In-plane stress of TaNb2C3 (P-3m1) as a function of biaxial strain in the (0001) plane

At what biaxial strain in the (0001) plane does the in-plane stress of TaNb2C3 (P-3m1) come to 4.39 GPa, within 0.90 GPa? To answer this, we carried out MACE-MPA-0 calculations with MACE. The setting can take only the values -1.6, -0.8, +0.8 and +1.6 %, and no other values were available for the calculations.

The search begins at +1.6 %, with a result of 8.77 GPa.

At this point the value is too high. It is known that more stretching needs more tensile stress. Following this, we chose +0.8 %, which gives 4.52 GPa. This value is close enough to the target of 4.39 GPa, and no further runs are needed.